Out of 9 films that contain silicon, we want the one with an ionisation energy of 5.08 eV within 0.09 eV. The ionisation energy comes from HSEsol calculations in VASP 6.6.1, done candidate by candidate. Before these calculations, all structures had been relaxed with PBE.

Earlier calculations give the band gap for each candidate, as listed below.

| candidate | crystal structure | film | band gap (eV) |
|---|---|---|---|
| Si3N4(0001) | P6_3/m | 7.3 Å | 3.15 |
| Si3SnC4(11-20) | R3m | 6.4 Å | 1.25 |
| Si2Ge3Sn(100) | I-4m2 | 6.1 Å, H-capped | 1.67 |
| Sr2Si(010) | Pnma | 10.3 Å | 0.42 |
| TiPtSi(110) | half-Heusler | 10.4 Å | 0.54 |
| Si5Ge(11-20) | P3m1 | 7.8 Å, H-capped | 1.80 |
| SiGeSn(010) | Cm | 6.3 Å, H-capped | 2.07 |
| SiC(10-10) | wurtzite | 13.4 Å, H-capped | 3.51 |
| TiSiO4(010) | Pmn2_1 | 9.0 Å | 4.49 |

Earlier results tell us that for films that contain silicon, the ionisation energy is mostly higher when the band gap is larger. That guides the choice here.

We start with Si2Ge3Sn(100), which gives 4.95 eV.

That is too low, so next we take a crystal with a larger band gap: Si5Ge(11-20), whose band gap is 1.80 eV. It gives 5.14 eV.

This is close enough to the target of 5.08 eV, and the search ends with this crystal after two runs.